There are 13 crystals that contain aluminium to choose from. We look for one with a Fermi velocity of 7.297 ×10⁵ m/s, within 0.200 ×10⁵ m/s. The Fermi velocity is calculated with vdW-DF-cx in SIESTA, one candidate at a time.

For each candidate, the mean nearest-neighbour distance is already known from previous calculations. The table collects them.

| candidate | mean nearest-neighbour distance (Å) |
|---|---|
| ScAl3 (Cu3Au type) | 2.8990 |
| Li2AlRh (F-43m) | 2.6023 |
| AlCu (NiAs type) | 2.5996 |
| AlInO2 (P4/mmm) | 2.0763 |
| AlAuNCl (R3m) | 2.1068 |
| TaAl3 (I4/mmm) | 2.7209 |
| HfAl3 (I4/mmm) | 2.7828 |
| AlAuSe2 (R3m) | 2.4641 |
| TiAl (P4/mmm) | 2.8077 |
| AlAuO2 (P4/mmm) | 2.0194 |
| AlAuPCl (R3m) | 2.5252 |
| AlCu (P4/mmm) | 2.6050 |
| Al2RhRu (P4/mmm) | 2.5896 |

For crystals that contain aluminium, earlier results link two properties. A larger mean nearest-neighbour distance mostly comes with a higher Fermi velocity. We pick candidates with this in mind.

First comes TaAl3. The calculated Fermi velocity is 3.417 ×10⁵ m/s. We are below the target. Next is ScAl3, with a larger mean nearest-neighbour distance of 2.8990 Å. Its result is 7.429 ×10⁵ m/s. The tolerance is met. We have found the crystal we were looking for.